**Selection of a crystal with a given mean nearest-neighbour distance from a set of crystals of four elements**

A mean nearest-neighbour distance of 1.9945 Å, within 0.0200 Å, is sought among 14 crystals of four elements. For this purpose, the candidates are calculated individually with VASP at the LDA level.

The candidates are listed below together with their mean atomic masses, which are known in advance.

| candidate | structure | mean atomic mass (u) |
|---|---|---|
| NbRuCN | R3m | 55 |
| TaCuRh3W | R3m | 123 |
| Ca2TaAlO6 | I4/m | 38 |
| Zr2HfTiO8 | Pmm2 | 45 |
| CsKMoF6 | F-43m | 42 |
| TaCrWC | P-3m1 | 107 |
| AlGaInAs3 | Pmn2_1 | 73 |
| Ba2LaAl3O9 | P-3m1 | 43 |
| Li8SiGeO8 | Amm2 | 16 |
| Li2TaNbO6 | C2 | 38 |
| Ga4BiSb2P | I-4 | 95 |
| Ca2CuCl2O2 | I4/mmm | 35 |
| Mg2ZrGeO6 | R3 | 31 |
| ZrTi2TaSi4 | Pmmm | 60 |

Among crystals of four elements, earlier results indicate that the mean nearest-neighbour distance is mostly larger where the mean atomic mass is higher. This trend was used in selecting candidates. Starting with Mg2ZrGeO6, a value of 1.9410 Å is obtained. As the value falls short of the target, a candidate with a higher mean atomic mass is chosen, namely Ca2TaAlO6 (38 u), which yields 1.9905 Å. This crystal is thus the one sought, and no further candidates were calculated. In total, two runs were made.